# Searching crystals of space group P3m1 for a target effective electron mass

The aim is to identify one of 12 crystals of space group P3m1 with an effective electron mass of 0.215 mₑ, accurate to 0.030 mₑ, and r2SCAN calculations in the unnamed code are carried out candidate by candidate. The table below lists the band gap of each candidate, taken from earlier calculations.

```
candidate   band gap (eV)
Ga2InBN4            1.264
Sc4InBN6            1.104
MgZrN2              2.637
ScIn3N4             0.881
ZrSi5C6             1.155
Ga5InN6             1.187
ScAl5N6             3.434
MgHgTe2             0.617
Y2GaN3              0.922
Zn2CdO3             0.391
YSc4BN6             1.106
Al6Sb2AsP3          0.596
```

For crystals of space group P3m1, earlier results show that the band gap and the effective electron mass mostly rise together, with a larger band gap usually coinciding with a larger effective electron mass, and the search made use of this.

Zn2CdO3 is taken as the first candidate and yields 0.122 mₑ. Too low a result leads next to MgHgTe2, whose band gap of 0.617 eV is larger, and the calculation gives 0.068 mₑ. With MgHgTe2 the search moves away from the target, which indicates that the band gap alone does not decide the outcome. Because the last value is too low, Sc4InBN6 is chosen next for its larger band gap of 1.104 eV, yielding 0.316 mₑ. A straight line through the last two results puts the target at a band gap of about 0.906 eV. Of the remaining candidates, Y2GaN3 comes nearest with 0.922 eV, and it gives 0.222 mₑ. As this result meets the target within the tolerance, this crystal is the one being looked for, and the search was complete after four runs.